Using PBE in VASP, we look for the biaxial strain in its plane that brings the mean nearest-neighbour distance of GaSe (single layer) to 2.494 Å, allowing a tolerance of 0.001 Å. No settings other than -0.8, 0, +0.8 and +1.6 % were considered in the runs.

At 0 %, the initial run returns 2.483 Å. The current value is too low, and the physics offers a clear guide here: stretching a crystal usually moves its atoms apart. Following this, the search turns to +0.8 %, where the value is 2.488 Å. A straight line through the last two runs reaches the target at about +1.76 %. The nearest available setting is +1.6 %, which gives 2.494 Å. The value falls within the tolerance, and the search stops here, having used three runs.